## Search for a target density among crystals with the zinc-blende structure

The density of 12 crystals with the zinc-blende structure is calculated one candidate after another with BLYP+D3(BJ) in the unnamed plane-wave code, until one is within 0.20 g/cm³ of 7.79 g/cm³.

Known values of mean atomic mass for each candidate are given in the table.

```
candidate  mean atomic mass (u)
ZnS                          49
InP                          73
HgSe                        140
BAs                          43
GaSb                         96
BeS                          21
GaAs                         72
BP                           21
SnTe                        123
CdTe                        120
CdS                          72
HgTe                        164
```

Earlier results for crystals with the zinc-blende structure show that those with a higher mean atomic mass mostly have a higher density. This was used to guide the choice.

1. The first calculation is for GaSb and gives 5.52 g/cm³.
2. Because the result is too low, HgTe is calculated next, as its mean atomic mass of 164 u is higher. It gives 7.70 g/cm³.

With this result the search is complete: this crystal is the one required.